AuPtSn8 (C222): finding the biaxial strain in the (010) plane that gives the wanted strain normal to the plane

At which biaxial strain in the (010) plane does the strain normal to the plane of AuPtSn8 (C222) reach -1.682 %, within 0.200 %? I answered this with PBE calculations in VASP. I have -2.4, -1.2, +1.2 and +2.4 % to choose from when setting up runs, and nothing in between.

The first run, at -2.4 %, gives 2.568 %. The result so far is too high. Since a crystal that is stretched in a plane usually gets thinner across it, I moved to -1.2 %, which gives 1.422 %. Drawing a straight line through the last two results puts the target near +2.1 %. So next is +2.4 %, giving -1.599 %. That is within the tolerance, so the search ends here.